# The biaxial strain in its plane that gives PdSeO3 (single layer) a chosen electron affinity

At what biaxial strain in its plane does the electron affinity of PdSeO3 (single layer) come to 4.10 eV, within a tolerance of 0.01 eV? Calculations with r2SCAN in VASP 6.6.1 are used to find out. All structures were first relaxed with PBEsol, and the properties were then calculated on those geometries. Calculations for this entry are available only at -1.5, 0, +1.5 and +3 %.

At +3 %, the starting point, the calculation yields 4.12 eV. Too high at the extreme setting, so the next run moves inward. At 0 % the result is 4.07 eV. A straight line through the last two runs reaches the target at about +1.8 %. The nearest available setting is +1.5 %, which gives 4.10 eV. With this the result falls inside the tolerance, so no further runs are needed.